Exercise: choosing from crystals of space group P3m1 by density

Out of 12 crystals of space group P3m1, the aim was to find one with a density of 3.38 g/cm³, allowing 0.10 g/cm³. Candidates were calculated one after another with RPBE in GPAW.

We already had the mean atomic mass for all candidates, as shown in the table.

```
candidate  mean atomic mass (u)
Pb2SbCl                     143
Y2GaN3                       48
Al2InAs3                     66
GaInN2                       53
Al5InP6                      36
SiC3                         16
In2SbAs                     107
Al5InSb6                     82
Cd2TeO                       92
Sc2GaN3                      34
Al2SbAs                      63
TiSiC2                       25
```

Earlier data on crystals of space group P3m1 showed a higher mean atomic mass mostly paired with a higher density. The next candidate was chosen with this in mind.

The search started with Pb2SbCl. Its density was 5.92 g/cm³.

Being too high, the result led to the choice of Al2SbAs, a crystal with a lower mean atomic mass of 63 u, which yielded 3.80 g/cm³.

The linear estimate from the last two runs was a mean atomic mass of about 47 u. Among the crystals left, Y2GaN3, at 48 u, was nearest, and its calculation gave 4.81 g/cm³.

For Y2GaN3, the result went the wrong way despite the rule of thumb. Clearly mean atomic mass was not all that mattered, and the search continued. Since the last result was too high, a candidate with a lower mean atomic mass was taken. For SiC3 (16 u), 3.19 g/cm³ was obtained.

Treating the last two results as lying on a straight line suggested a mean atomic mass of about 20 u, so TiSiC2, with 25 u, was calculated next, yielding 3.44 g/cm³.

This crystal met the target within the tolerance, and the search ended after five runs.